Target: a mean nearest-neighbour distance of 2.428 Å for VPtSn2S8 (single layer), within 0.001 Å, reached by adjusting the biaxial strain in its plane. Each run is a PET-OMat-S calculation in UPET. Calculations are possible at -1.6, -0.8, 0, +0.8 and +1.6 % and at no other setting.

The search begins at 0 %, which gives 2.424 Å. The value so far is too low. Since stretching a crystal usually moves its atoms apart, +1.6 % was run next. It gave 2.433 Å. A straight line through the last two runs reaches the target at about +0.71 %. The nearest available setting, +0.8 %, gives 2.428 Å. This result lies within the tolerance, so no further runs are needed. Total: three runs.